### Search over share of Sb replaced by As for a chosen bulk modulus of InSb (zinc blende)

Which share of Sb replaced by As brings the bulk modulus of InSb (zinc blende) to 43.68 GPa, give or take 0.60 GPa? The answer comes from PBE calculations in VASP 6.6.1. The data set covers 0, 25, 50, 75 and 100 % and no intermediate settings.

A first calculation at 100 % yields 48.62 GPa. Starting from an end of the range produced a value that was too high, so all remaining candidates lie on one side. Next in line is 50 %, with a result of 42.01 GPa. With the target somewhere between 50 % and 100 %, the next choice is 75 %, which gives 45.21 GPa. No setting meets the tolerance. The target of 43.68 GPa lies between the results for 50 % and 75 %, which are neighbouring settings, but neither is close enough. The closer one is 75 %, with 45.21 GPa. A straight line between the two results reaches the target at about 63 %.